Finding the biaxial strain in the (001) plane at which In8Te3Se3S2 (Pm) reaches a target minimum direct gap

I looked for the biaxial strain in the (001) plane that brings the minimum direct gap of In8Te3Se3S2 (Pm) to 0.9 eV, within 0.1 eV, using r2SCAN+D3(BJ) in GPAW and trying one setting after another. I should add that I can only run the calculations at -1, 0, +1 and +2 % and at nothing in between.

The first run, at 0 %, gave 0.7 eV. The value was too low. A single run says nothing about the direction, so the second run went to +2 %, where the result was 0.4 eV.

On a straight line through the previous two points the target falls at about -1.3 %. Taking the nearest setting, -1 %, gave 0.9 eV. Since this lies within the tolerance, the search was complete after three runs.